## Ge2Sn4Te3Se3 (P2/m): setting the lattice parameter a by means of pressure

This section describes a search for the pressure that brings the lattice parameter a of Ge2Sn4Te3Se3 (P2/m) to 7.2941 Å, within 0.0090 Å. All runs use PBEsol in VASP 6.6.1. Runs can be carried out at 0, 1, 2 and 4 GPa only.

A first calculation is carried out at 4 GPa. It gives 7.1168 Å.
At this stage the result is too low. It is known that pressure usually shortens the lattice parameters. The search therefore moves to 2 GPa, where the calculated value is 7.1974 Å.
From the last two points, a linear estimate puts the target at roughly −0.4 GPa. Using 0 GPa, the nearest available setting, the calculation gives 7.2912 Å.
The result matches the target within the tolerance, and the workflow stops after three runs.